Using VASP at the PBEsol level, we looked for a crystal among 14 crystals of three elements whose effective hole mass is 2.31 mₑ, within 0.07 mₑ, one calculation at a time. The minimum direct gap of each candidate is already known from earlier calculations:

```
candidate  structure  minimum direct gap (eV)
Ca2SnO4       I4/mmm                     3.34
Zn7Se6S         Imm2                     1.28
Mg5Te4Se         R3m                     1.92
Al4AsP3        P-43m                     1.15
Ga3AlAs4        Pmm2                     0.75
K2LiAs      P6_3/mmc                     0.44
ZnSnS2            Pm                     1.31
SnPb5Te6        C2/m                     0.39
GaAl3As4       P-43m                     1.22
Cs3Sb2Cl9       P321                     2.22
K2ZrO3          Pnma                     3.77
K2PbF4        I4/mmm                     3.46
YAsO4         I4_1/a                     3.77
RbLuTe2         R-3m                     1.98
```

Among earlier results for crystals of three elements, those with a larger minimum direct gap mostly have a larger effective hole mass, which guides the choice here.

The first candidate is K2LiAs, with an effective hole mass of 0.81 mₑ. Below the target, hence a larger minimum direct gap: K2PbF4, with 3.46 eV, gives 0.55 mₑ. For K2PbF4 the value went the wrong way despite the rule of thumb, which shows that the minimum direct gap does not decide everything. We carried on. Since the value falls short, we chose K2ZrO3, with a larger minimum direct gap of 3.77 eV, and obtained 2.32 mₑ. This crystal matches the target of 2.31 mₑ, and the search stops.